The aim is to find the pressure at which the shortest interatomic distance of Sn4Au (Ccce) reaches 2.818 Å, within 0.006 Å. This is determined from PBEsol calculations in the unnamed code. The available settings are limited to -2, -1, 0, 0.3, 0.7, 1.5, 3, 5, 7.5 and 10 GPa.

The initial run is at 0 GPa. It gives 2.858 Å. So far the result is too high. It is known that pressure usually brings the atoms closer together. This points to 0.7 GPa as the next setting, and it gives 2.849 Å. The linear estimate from the last two runs is about 3.11 GPa. The closest setting that can be run is 3 GPa, and it gives 2.822 Å. This meets the target within the tolerance. The search ends after three runs.